Calculations with WC, run in SIESTA 5.4.2, are used to find the biaxial strain in the (11-20) plane that gives Y2O3 (R-3c) a density of 5.272 g/cm³ within 0.008 g/cm³. Only the settings -2.4, -1.6, -0.8 and 0 % are available for runs.

The initial run at 0 % gives a value of 5.225 g/cm³. It is known that stretching a crystal usually lowers its density. With the current value too low, this points to −0.8 % as the next setting, which gives 5.274 g/cm³. This value meets the tolerance, and no further runs are needed.